The aim is to find the biaxial strain in the (001) plane that gives ZnGeN2 (Pna2_1) a density of 6.00 g/cm³, within 0.03 g/cm³. This is worked out with a series of calculations using PBEsol in GPAW. Results can be obtained for 0, +1.5, +3 and +4.5 % and nothing in between.

To begin with, a run at +1.5 % gives 5.92 g/cm³.

The value so far is too low. Since stretching a crystal usually lowers its density, the next setting to try is 0 %, which gives 6.05 g/cm³. The search ends without a match. Settings 0 % and +1.5 % sit next to each other and bracket the target of 6.00 g/cm³, but both results miss it by more than the tolerance. Of the two, 0 % comes closer, with 6.05 g/cm³. Drawing a straight line between them puts the target at roughly +0.6 %.